### Locating a prescribed Young's modulus among crystals of two elements

Which of 16 crystals of two elements has a Young's modulus of 62.68 GPa, to within 5.00 GPa? To answer this, candidates are calculated one after another with CHGNet 0.3.0, using the chgnet package.

The table below records the volume per atom of the candidates, taken from earlier calculations.

| candidate | structure | volume per atom (Å³) |
|---|---|---|
| GaP | R-3m | 20.996 |
| WSi2 | P6_422 | 13.610 |
| ScAg | CsCl type | 20.420 |
| Ru3Mo | Cu3Au type | 14.390 |
| HgO | rock salt | 15.071 |
| PbSe | rock salt | 30.045 |
| TaN | rock salt | 10.844 |
| Be5Pt | F-43m | 8.923 |
| YIn3 | Cu3Au type | 25.160 |
| ScAl2 | cubic Laves | 18.102 |
| PbTe | rock salt | 35.523 |
| FeNi3 | Cu3Au type | 10.925 |
| AuPd3 | Cmmm | 16.044 |
| BAs | zinc blende | 14.230 |
| CoSi2 | fluorite | 12.856 |
| PtRu2 | CdI2 type | 14.595 |

Among crystals of two elements, earlier results indicate that a larger volume per atom mostly goes with a lower Young's modulus. The selection of candidates is guided accordingly.

The search started from ScAl2, for which the calculated Young's modulus is 34.65 GPa.

As the value is too low, the search moved to a smaller volume per atom, taking BAs (14.230 Å³). The outcome was 60.23 GPa.

This crystal is therefore the one sought, and the search is concluded after two runs.